We search 10 crystals of space group P3m1 for a band gap of 0.827 eV, within 0.070 eV, calculating one candidate at a time with G0W0@PBE in VASP 6.6.1. The crystal structures were relaxed beforehand with r2SCAN.

The known mean atomic mass of the candidates is as follows.

| candidate | mean atomic mass (u) |
|---|---|
| Li4SeS3 | 25 |
| Al5InN6 | 28 |
| ZrSiC2 | 36 |
| Ga3AlAs4 | 67 |
| InAlSb2 | 96 |
| ScGa2BN4 | 31 |
| TiSiC2 | 25 |
| Si3Ge | 39 |
| HfSiC2 | 58 |
| AlGaInAs3 | 73 |

Earlier results for crystals of space group P3m1 show that those with a higher mean atomic mass mostly have a smaller band gap. This trend guides the choice of candidates. The search begins with Al5InN6. Its band gap is 2.704 eV. Being above the target, this calls for a higher mean atomic mass. AlGaInAs3, at 73 u, gives 0.829 eV. This result lies within the tolerance, so this crystal is the one looked for.